Which share of Hg replaced by Cd gives HgS (zinc blende) a longitudinal speed of sound of 3.933 km/s within 0.050 km/s? Calculations with PBEsol in VASP answer this. Only 0, 25, 50, 75 and 100 % can be used as settings for the runs.

At 100 %, the first calculation yields 4.192 km/s. Too high a value from the first run, made at the outermost setting, leaves one side to search. Running 75 % next yields 3.900 km/s. With the result this close to 3.933 km/s, within the tolerance, no further runs are needed. The search took two runs.